A band gap of 0.95 eV, within 0.07 eV, is looked for among 10 crystals of space group Imm2. Candidates are calculated singly with PBEsol in FLEUR MaX-R8.1. All structures had been relaxed beforehand, with PBE.

Already available for all candidates is the mean atomic mass, as listed below.

\begin{tabular}{lr}
\hline
candidate & mean atomic mass (u) \\
\hline
AlB2N3 & 15 \\
HfTi2SnO8 & 43 \\
TaCrP2 & 74 \\
Ga2InP3 & 58 \\
AlGaInP3 & 51 \\
Ga2InSb3 & 103 \\
ZrWN2 & 76 \\
Ga2InAs3 & 80 \\
Ga2InN3 & 49 \\
B3SbP2 & 36 \\
\hline
\end{tabular}

The candidates were chosen with the help of a trend seen in earlier results for crystals of space group Imm2: where the mean atomic mass is higher, the band gap is mostly smaller.

For Ga2InSb3, the first candidate, a band gap of 0.00 eV is calculated. The result is below the target. Ga2InAs3, whose mean atomic mass is lower (80 u), is calculated next, and 0.00 eV is obtained. With the result below the target, Ga2InP3 is calculated next, as its mean atomic mass of 58 u is lower. This yields 0.95 eV. This crystal matches the target of 0.95 eV within the tolerance and is taken as the result of the search.